The question is which of 11 crystals that contain manganese reaches a maximum zone-centre phonon frequency without LO shift of 170.08 cm⁻¹, within 20.00 cm⁻¹. Candidates are calculated one after another using PET-OMat-S in UPET 0.3.1.

Mean nearest-neighbour distance of each candidate, from earlier calculations:

```
candidate,mean nearest-neighbour distance (Å)
MnCoPdPt (Pmmm),2.6848
YScMn2O6 (P-3m1),1.9953
La3MnBr3 (Pm-3m),3.0337
Mn3Ru3Ge2 (Amm2),2.6011
Mn2Fe5Co (Amm2),2.4445
MnPtSn (half-Heusler),2.6895
MnFe2Ni8Pt (Pmm2),2.5032
Mn3Cu3Sn2 (P4mm),2.7217
MnFe3B2 (Fmm2),2.1433
MnCrSeS (P3m1),2.5100
MnPt (CsCl type),2.7040
```

Earlier results for crystals that contain manganese show that those with a larger mean nearest-neighbour distance mostly have a lower maximum zone-centre phonon frequency without LO shift. This guides the choice.

1. MnPt is calculated first and gives 193.91 cm⁻¹.
2. The value lies above the target. A larger mean nearest-neighbour distance is called for, and Mn3Cu3Sn2, at 2.7217 Å, gives 249.11 cm⁻¹.
3. For Mn3Cu3Sn2 the value moved away from the target, against the rule of thumb. The mean nearest-neighbour distance alone does not decide, and the search continues. Since the value is too high, La3MnBr3 is tried next for its larger mean nearest-neighbour distance of 3.0337 Å. It gives 157.59 cm⁻¹.

That matches the target of 170.08 cm⁻¹ within the tolerance. Search done after three runs.